Using UPET with PET-OMAD-S, 14 crystals of space group R3m that contain nitrogen are screened one at a time for a shear modulus of 114.34 GPa, within 5.00 GPa. Below are the candidates with their formation energy, obtained in earlier calculations.

```
candidate  formation energy (eV/atom)
In5As3N2                        0.093
AlInSbN                        −0.018
Y2Sc2InN5                      −1.519
LiCSN                          −0.336
Si4GePbN8                      −0.432
ZrHfTi2N4                      −1.930
Y2ScInN4                       −1.396
Ga2PN                          −0.253
CdSnN2                          0.281
TiMoCN                         −0.871
YSc3Al3N7                      −1.636
BaSrIN                         −1.195
TiNbN2                         −1.236
GaInAsN                         0.159
```

Guided by earlier results for crystals of space group R3m that contain nitrogen, where a higher formation energy mostly came with a lower shear modulus, the search picks candidates accordingly.

Run 1: LiCSN, with 7.43 GPa. With the result too low, the search moves to YSc3Al3N7, whose formation energy is −1.636 eV/atom, a lower value. It yields 147.44 GPa. A straight line through the last two results puts the target at a formation energy of about −1.329 eV/atom. Of the remaining candidates, Y2ScInN4 comes nearest (−1.396 eV/atom), and it gives 99.99 GPa. Drawing a straight line through the last two points places the target near a formation energy of −1.469 eV/atom. Y2Sc2InN5 (−1.519 eV/atom) is nearest among those left and gives 111.34 GPa. Since this crystal fits, the search stops after four runs.